The question is at which share of As replaced by Sb the mean nearest-neighbour distance of GaIn3As4 (Pmm2) reaches 2.63 Å, within 0.01 Å. Calculations with PET-OMat-S+D3(BJ) in UPET answer it. Each run must use one of the settings 0, 12.5, 50, 75 and 100 %.

Starting at 12.5 % gives a value of 2.57 Å. This is too low. One run does not show which way to go. A second run at 50 % gives 2.63 Å. This value counts as a match for the target of 2.63 Å. The search ends here.